Which of these 8 crystals of space group Ima2 that contain silicon reaches a formation energy of −0.63 eV/atom, within 0.10 eV/atom? Candidates are calculated singly with PBE in Quantum ESPRESSO 7.5.

Start from volume per atom, known for each candidate from earlier calculations.

```
candidate	volume per atom (Å³)
HfTaSi	17.4
HfSiO4	25.6
SiO2	18.4
ZrTaSi	17.7
HfWSi	16.5
SiGeO4	20.9
SnSiO4	24.0
TaWSi	15.4
```

Earlier results for crystals of space group Ima2 that contain silicon show that a larger volume per atom mostly goes with a lower formation energy. This guides the choice.

1. We start with HfWSi: −0.42 eV/atom.
2. Too high, so the next pick has a larger volume per atom: HfTaSi, 17.4 Å³, giving −0.63 eV/atom.

This is the crystal sought, found after two runs.